Locating the biaxial strain in the (111) plane at which AlSb (zinc blende) attains a required volume per atom

This section describes a search for the biaxial strain in the (111) plane at which the calculated volume per atom of AlSb (zinc blende) equals 30.5 Å³ within 0.1 Å³. All runs used r2SCAN as implemented in VASP. Runs are available at -2, -1, 0, +1 and +2 % and at no other settings.

A calculation at 0 % gives a value of 29.6 Å³.

The value obtained so far is too low. Since stretching a crystal usually gives it more volume, the next run was made at +1 %, which gives 30.0 Å³.

A linear estimate based on the last two points places the target near +2.3 %. We therefore ran at +2 %, the closest setting available, and obtained 30.4 Å³.

As this falls within the tolerance, the search stops, having taken three runs in total.